## Thickness of a film with (11-20) faces as a means of setting the mean nearest-neighbour distance of Ga2In2AsN3 (R3m)

The aim is to find, by calculation with r2SCAN in the unnamed plane-wave code, the thickness of a film with (11-20) faces for which the mean nearest-neighbour distance of Ga2In2AsN3 (R3m) equals 2.0236 Å within 0.0030 Å. Calculations are available at 3.5, 5.3, 7.1 and 8.9 Å and at no other settings.

A first calculation is made at 5.3 Å and returns 2.0053 Å. Because one result cannot indicate the direction, and this one lies below the target, a second point at 3.5 Å is calculated. It comes out at 1.9646 Å.

Having gone in the wrong direction, the search continues on the opposite side at 7.1 Å, where the result is 2.0106 Å. Still short of the target after a step in the correct direction, the search continues at 8.9 Å, which gives 2.0250 Å. This lies within the tolerance of the target, and the search ends after four runs.